The question is at which biaxial strain in the (001) plane the strain normal to the plane of CoIr2Ru (C2/m) reaches -1.148 %, within 0.100 %. I answered it with calculations using MACE-MPA-0 in MACE. The available runs are at -1.6, -0.8, +0.8 and +1.6 %, and computing at any other setting was not possible.

First try: -0.8 %, which gives 0.593 %.
Here the physics helps: a crystal that is stretched in a plane usually gets thinner across it. With the current value too high, the search moves to +0.8 %, giving -0.568 %.
Based on a straight line through the previous two runs, about +1.60 % should do it. Running at +1.6 %, the nearest option, gives -1.125 %.
That is within tolerance of the target, so the search stops here.